Setting the biaxial strain in the (111) plane to reach a wanted density for C (diamond)

We want the biaxial strain in the (111) plane that brings the density of C (diamond) to 3.506 g/cm³, with a tolerance of 0.010 g/cm³. To find it, we run calculations with non-SCC DFTB in DFTB+ at several settings. For this exercise, a calculation can be done at -1.5, -0.75, 0, +0.75 and +1.5 %, but not in between or beyond these values.

We start at +1.5 %. The result is 3.414 g/cm³. With the result too low, we use a piece of physics: stretching a crystal usually lowers its density. That puts the next setting at +0.75 %, and the calculation gives 3.462 g/cm³.

Drawing a straight line through the last two points, we expect the target near +0.06 %. We run the closest setting, 0 %, and get 3.511 g/cm³. The result falls within the tolerance, so the search is finished after three runs.